We searched for the biaxial strain in the (100) plane that brought the strain normal to the plane of Ni3Cu3Sn2 (Amm2) to 2.12 %, within 0.20 %, using MACE-MPA-0 calculations performed with MACE. The grid of settings comprised -2.4, -1.2, +1.2 and +2.4 % only.

Starting at +2.4 %, we obtained -2.12 %. The value obtained so far was too low. Since a crystal that is stretched in a plane usually gets thinner across it, the next run used -1.2 %, which gave 1.08 %. A straight line through the last two runs reached the target at about -2.4 %. The nearest available setting was -2.4 %, which gave 2.17 %. The result met the target of 2.12 % within the tolerance, so no further runs were made.

For reference, the runs were collected in the table below, arranged in the sequence in which they were made.

```
strain (%)  normal strain (%)
2.4                     -2.12
-1.2                     1.08
-2.4                     2.17
```